At what biaxial strain in the (100) plane does the minimum direct gap of SiGe3O8 (P2/m) come to 1.56 eV, within 0.02 eV? To answer this, we carried out PW91 calculations with VASP 6.6.1. The setting can take only the values -1, 0, +1 and +2 %, and no other values were available for the calculations.

The search begins at +2 %, with a result of 1.42 eV. Because the first run was made at an extreme setting and its value came out too low, the search can move in one direction only. With +1 %, the result is 1.56 eV. That result lies within the tolerance, so the search stops after two runs.